### Finding the strain along [001] under uniaxial stress that gives W5Mo2C7 (Cm) a chosen mean nearest-neighbour distance

The question here is at which strain along [001] under uniaxial stress the mean nearest-neighbour distance of W5Mo2C7 (Cm) reaches 2.1877 Å, within 0.0006 Å. I answered it with r2SCAN calculations in the unnamed plane-wave code. Runs are possible only at the following settings: 0, +1.2, +2.4 and +3.6 %.

The first calculation is at 0 %. The result is 2.1944 Å. A value above the target at the end of the range leaves only one direction open. The run with +1.2 % comes next and gives 2.1919 Å.

A linear estimate from the last two runs puts the target near +3.2 %. The closest setting I can use is +3.6 %. The result there is 2.1828 Å. A straight line through the last two runs reaches the target at about +2.3 %. The nearest available setting is +2.4 %. It gives 2.1873 Å. The result matches 2.1877 Å within the tolerance. So the search stops after four runs.